Crystals that contain barium: looking for a chosen formation energy

We look for a crystal with a formation energy of -1.90 eV/atom, give or take 0.08 eV/atom, among 14 crystals that contain barium. The formation energy is computed for one candidate after another, with LDA in the unnamed plane-wave code. From earlier calculations, the volume per atom is already known for every candidate:

\begin{tabular}{lrr}
\hline
candidate & structure & volume per atom (Å³) \\
\hline
BaTaS3 & P6\_3/mmc & 21.730 \\
BaZrAl2O6 & R32 & 10.434 \\
BaNbS3 & P6\_3/mmc & 21.693 \\
BaSrRu2O6 & Imm2 & 11.892 \\
Ba2YNbO6 & Fm-3m & 14.497 \\
BaBiClO2 & Cmcm & 20.424 \\
BaZrS3 & P6\_3/mmc & 23.473 \\
BaVS3 & P6\_3/mmc & 20.108 \\
BaTiO3 & cubic perovskite & 12.182 \\
BaSrTiSnO6 & Pmm2 & 12.616 \\
Ba2TiSnO6 & P4mm & 12.978 \\
BaGe2Sn & Cmcm & 25.728 \\
BaSeS & Cc & 29.104 \\
BaPbO3 & Imma & 15.177 \\
\hline
\end{tabular}

Among crystals that contain barium, a larger volume per atom has mostly gone with a higher formation energy in earlier results. We use that to guide the choice.

First up is Ba2TiSnO6, with a formation energy of -3.04 eV/atom. Below the target. BaBiClO2 has a larger volume per atom, 20.424 Å³, and gives -2.29 eV/atom. A linear estimate based on the last two results gives a volume per atom of roughly 24.296 Å³. Among those left, BaZrS3 is closest at 23.473 Å³. Its result is -1.94 eV/atom. With that, the crystal we were after is found, after three runs.